For 11 crystals that contain nitrogen, the band gap is calculated successively with G0W0@PBE in VASP until one is found with a value of 6.38 eV, within 0.20 eV. The crystal structures used in these calculations had previously been relaxed with PBEsol.

The candidates and their known values of the mean atomic mass are presented in the following table.

| candidate | structure | mean atomic mass (u) |
|---|---|---|
| NaLiSi4N6 | Cm | 18.86 |
| AgCNO | R3m | 37.47 |
| YSc2InN4 | P4mm | 43.71 |
| YGa3N4 | P3m1 | 44.26 |
| Sc2GaBN4 | P3m1 | 28.31 |
| YSc2GaN4 | P2/m | 38.07 |
| GaAl3N4 | P3m1 | 25.84 |
| Ba2ZnN2 | I4/mmm | 73.61 |
| CaCN2 | R-3m | 20.03 |
| InB2N3 | P3m1 | 29.74 |
| Sc3InN4 | P4/mmm | 38.21 |

Among crystals that contain nitrogen, previous calculations indicate that a higher mean atomic mass generally accompanies a smaller band gap. The search is directed accordingly.

The search begins with Sc2GaBN4, for which the calculation gives 3.41 eV.

Because this value is below the target, the next calculation concerns NaLiSi4N6, whose mean atomic mass is lower, at 18.86 u. It returns 6.37 eV.

The value lies within the tolerance of the target, and the crystal sought has been identified after two runs.